Consider 11 crystals that contain scandium. Using r2SCAN in VASP, we calculate the effective hole mass candidate by candidate until one reaches 2.29 mₑ within 0.08 mₑ.

The band gap of every candidate is already known from earlier calculations, and the values are collected in the following table.

```
candidate      structure  band gap (eV)
Sc2Sn2O7           Fd-3m            3.6
Sc2ZnO4              R3m            3.2
La2ScAlO6          P-6m2            3.7
Sc6AlInN8           Pmm2            0.8
YSc4GaN6            P2/m            0.7
Sc3Al3Ga5BN12       P31m            2.7
YScAlInN4             Pm            1.8
CsScSe2             R-3m            1.7
Sc5InN6            P-6m2            1.5
Sc5Al3N8            C2/m            0.9
YSc2AlInN5          Imm2            1.2
```

Earlier results for crystals that contain scandium show that those with a larger band gap mostly have a larger effective hole mass, and we use this to guide the choice among the candidates. The search opens with Sc6AlInN8, whose effective hole mass is 0.46 mₑ. Since the result is too low, we choose Sc2Sn2O7, whose band gap of 3.6 eV is larger. The calculation gives 1.00 mₑ. We are below the target and therefore move to a larger band gap. For La2ScAlO6, at 3.7 eV, we find 2.28 mₑ. We have therefore found the crystal we were looking for, after three runs in total.